### Screening crystals that contain nickel by mean nearest-neighbour distance

I searched 14 crystals that contain nickel for a mean nearest-neighbour distance of 2.6110 Å, allowing 0.0200 Å. The calculations were made with PBE in the unnamed code, one candidate after another. The known values of mean atomic mass for the candidates are these:

| candidate | structure | mean atomic mass (u) |
|---|---|---|
| NiAgAuPd | Cm | 117 |
| MnNiO3 | R-3 | 32 |
| NiCuRu | Fmm2 | 74 |
| VNi4Mo | C2/m | 64 |
| NiRu5 | Pmn2_1 | 94 |
| Co2NiSi6 | I4/mmm | 38 |
| Ni4RuSi10 | Immm | 41 |
| Ni3HgC | Pm-3m | 78 |
| CoNi2Pd | C2/m | 71 |
| Fe5Ni4Pt | Pmmm | 71 |
| Ni2SeS | P-6m2 | 57 |
| ZnNi2Ge | Heusler | 64 |
| Ni4Si3Ge | Pm | 49 |
| MgNi3C | Pm-3m | 42 |

Among crystals that contain nickel, a higher mean atomic mass has mostly gone together with a larger mean nearest-neighbour distance in earlier results, and this guided the search.

1. The search began with VNi4Mo, which gave 2.5288 Å.
2. As the value was too low, I moved to CoNi2Pd, whose mean atomic mass of 71 u is higher. It gave 2.5153 Å.
3. The value for CoNi2Pd departed from the target rather than approaching it. The mean atomic mass therefore cannot be all that matters, but the search continued. To bring the value up, the next crystal needed a higher mean atomic mass. I took Ni3HgC, with 78 u, and the result was 2.1005 Å.
4. The result for Ni3HgC moved away from the target, against the rule of thumb, so the mean atomic mass is evidently not all that counts. I continued the search nonetheless. To bring the value up, the next crystal needed a higher mean atomic mass. I took NiAgAuPd, with 117 u, and the result was 2.6940 Å.
5. This value is too high. A lower mean atomic mass was called for, so I chose NiRu5, at 94 u, which gave 2.6227 Å.

This is the crystal sought. The search took five runs in total.